Which of 11 crystals that contain tin has a refractive index of 2.26, within 0.03? To answer this, the refractive index is computed with PBE, using the unnamed code, for one candidate at a time.

Values of the band gap for the candidates are known from earlier calculations and are collected below.

```
candidate       structure  band gap (eV)
SrSnB2O6              R-3            3.6
Mg2SiSnN4             I-4            2.0
SnPN3                Amm2            1.3
Rb2SnBr3Cl3          Fmm2            1.7
Rb2SnBr6            Fm-3m            1.3
Tl2SnCl6            Fm-3m            2.4
Rb2SnBrCl5           I4mm            2.2
Cs2SnCl6            Fm-3m            2.7
RbTlSnF6             P3m1            4.9
HfPtSn       half-Heusler            0.9
Na2SnCl6            Fm-3m            2.3
```

In earlier results for crystals that contain tin, those with a larger band gap mostly had a lower refractive index. The search relies on this trend when choosing candidates. The first calculation is made for SrSnB2O6 and yields 1.80. Because the last result is too low, the search moves to a crystal with a smaller band gap, namely Cs2SnCl6 (2.7 eV). The result is 1.64. The value for Cs2SnCl6 runs against the expected trend and lies further from the target. Other factors besides the band gap play a part, and the search continues. Because the last result is too low, the search moves to a crystal with a smaller band gap, namely Rb2SnBr3Cl3 (1.7 eV). The result is 1.73. Since the result is below the target, a crystal with a smaller band gap is chosen next. This is HfPtSn, whose band gap is 0.9 eV, and its result is 4.07. The result lies above the target, so the search turns to SnPN3, whose band gap of 1.3 eV is larger. Its calculated value is 2.25. That result is within the tolerance, so this is the crystal that was sought.